### Search over share of Zr replaced by Hf for a given formation energy of ZrMn2 (P6_3/mmc)

Aim: find the share of Zr replaced by Hf at which the formation energy of ZrMn2 (P6_3/mmc) reaches -0.3096 eV/atom, within 0.0040 eV/atom. Calculations with PBEsol in VASP answer this. The available settings are 0, 25, 75 and 100 %. No other setting can be run.

The search starts at 25 %. The result is -0.2502 eV/atom. Above the target. One point gives no direction. Second run at 75 %: -0.2891 eV/atom.

Not far enough yet. Going further, to 100 %, gives -0.3096 eV/atom. This is close enough. The search stops.